Finding the pressure that gives ZnPb2F6 (I4/mmm) a chosen band gap

The question was at which pressure the band gap of ZnPb2F6 (I4/mmm) reached 4.253 eV, within 0.020 eV. We answered it with r2SCAN+rVV10 calculations in the unnamed code. The answer had to come from runs at 0, 2.5, 5 and 7.5 GPa. Those were the only settings allowed.

First we tried 0 GPa. That gave 4.025 eV. The first run had used the setting at one end of the range. Its result was too low. Only settings on one side were left. The next was 2.5 GPa. It gave 4.150 eV. The linear estimate from the last two runs was about 4.6 GPa. The nearest setting we could use was 5 GPa. There the value was 4.264 eV. This was within the tolerance. The search stopped.